PdSi (P2_13): formation energy as controlled by share of Si replaced by Ge

Target: a formation energy of -0.4182 eV/atom ± 0.0040 eV/atom for PdSi (P2_13). The setting varied is share of Si replaced by Ge, and each run is a PET-OMAD-S calculation in UPET. The available settings are limited to 0, 25, 75 and 100 %.

The search begins at 25 %, which yields -0.4629 eV/atom.

Too low so far. To establish the direction, a second point is taken at 75 %, which yields -0.4311 eV/atom.

The last two runs, joined by a straight line, point to about 95 %. Taking the nearest available setting, 100 %, gives -0.4175 eV/atom.

The result falls within the tolerance, which completes the search.